At which strain along [110] under uniaxial stress does Si3GeC2 (I-4m2) have a uniaxial stress of 3.3 GPa, within 0.3 GPa? Calculations with PBEsol in VASP 6.6.1 provide the answer. We cannot choose the setting freely, because runs are possible only at -1.6, -0.8, +0.8 and +1.6 %.

Our first run is at -0.8 %. It gives -1.5 GPa. Our current result is too low. We know from physics that more stretching needs more tensile stress. This points to +1.6 % as the next setting, and the calculation gives 3.2 GPa. This agrees with the target within the tolerance, which concludes the search.